## Target formation energy among crystals that contain tin

The question is which of 10 crystals that contain tin has a formation energy of −2.0083 eV/atom, within 0.0800 eV/atom. The formation energy is calculated for one candidate at a time with PBE in Quantum ESPRESSO 7.5. The volume per atom of each candidate, known from earlier calculations, is listed in the table below.

| candidate | volume per atom (Å³) |
|---|---|
| Ba2SrSn4PbO12 (I4/mmm) | 14.2 |
| MgSnB2O6 (R-3) | 9.9 |
| PtSn (NiAs type) | 20.9 |
| V12Si2GeSn (Fm-3) | 13.7 |
| ZnSn2O5 (Cmcm) | 13.6 |
| SnSb (rock salt) | 29.5 |
| Ni4SiSn (P-6m2) | 12.6 |
| Sn4P3 (R-3m) | 23.9 |
| SiSn2Pb (P3m1) | 33.6 |
| Sn2CO6 (C222) | 16.7 |

For crystals that contain tin, earlier results indicate that the formation energy is mostly higher when the volume per atom is larger. This trend was applied when selecting candidates.

The first candidate is SnSb, for which 0.0074 eV/atom is obtained. With the result above the target, Ni4SiSn is calculated next, as its volume per atom of 12.6 Å³ is smaller. This yields −0.2217 eV/atom. The value lies above the target, and a candidate with a smaller volume per atom is taken: MgSnB2O6 (9.9 Å³), which gives −2.2675 eV/atom. Search outcome: no match. According to the guiding rule and the values computed so far, the wanted crystal should have a volume per atom in the range 9.9 Å³ to 12.6 Å³. No candidate left untested falls within this range. The closest value, −2.2675 eV/atom, was given by MgSnB2O6.